Using PBEsol in GPAW, the formation energy was calculated for one candidate at a time, to find which of 8 crystals that contain molybdenum reaches -2.13 eV/atom, within 0.07 eV/atom.

The candidates are listed below together with their mean atomic mass, which was already available.

| candidate | structure | mean atomic mass (u) |
|---|---|---|
| Ti2WMoC2 | P3m1 | 66.59 |
| Al5Mo3 | Pmmm | 52.84 |
| MnCoMo2Ge2 | P3m1 | 75.17 |
| Ti3MoN4 | P-6m2 | 36.95 |
| WMoSi4 | Cmme | 65.36 |
| W3Mo | P2/m | 161.87 |
| NaMoO3 | R-3c | 33.39 |
| CaMoPb2O6 | Fm-3m | 64.64 |

Among crystals that contain molybdenum, a higher mean atomic mass has mostly gone with a higher formation energy in earlier results, and the search uses this.

The first candidate is Ti2WMoC2, whose formation energy comes out at -0.51 eV/atom. Above the target, so the search turns to a lower mean atomic mass. For NaMoO3, with a mean atomic mass of 33.39 u, the result is -2.09 eV/atom. That matches the target of -2.13 eV/atom, and the search ends with this crystal.